The aim here is to find the pressure at which HfNiSi2 (Pmma) has a density of 8.934 g/cm³, give or take 0.030 g/cm³, using calculations with PET-MAD-S 1.6 in UPET 0.3.1. Any answer has to come from a short list, since runs are available at 0, 3, 6 and 12 GPa and nowhere in between.

A first calculation at 0 GPa comes out at 8.286 g/cm³.

Because pressure raises the density, a value that is too low points towards 3 GPa. Running that setting yields 8.460 g/cm³.

If the last two results are joined by a straight line, the target lies at about 11.2 GPa. The nearest setting available, 12 GPa, gives 8.946 g/cm³.

That lies within the tolerance, and no further runs are needed.